This section finds the biaxial strain in the (010) plane that gives ZnSe2C2 (Pc) an in-plane stress of -2.9 GPa. The tolerance is 0.3 GPa. PET-MAD-S 1.6 calculations in UPET are used. The available settings are -2.4, -1.2, +1.2 and +2.4 %. No other settings can be run.

At +1.2 %, the first run gives 1.5 GPa. So far the value is too high. We know that more stretching needs more tensile stress. The search therefore moves to -2.4 % and obtains -2.8 GPa. The target is met within the tolerance, and the search is complete.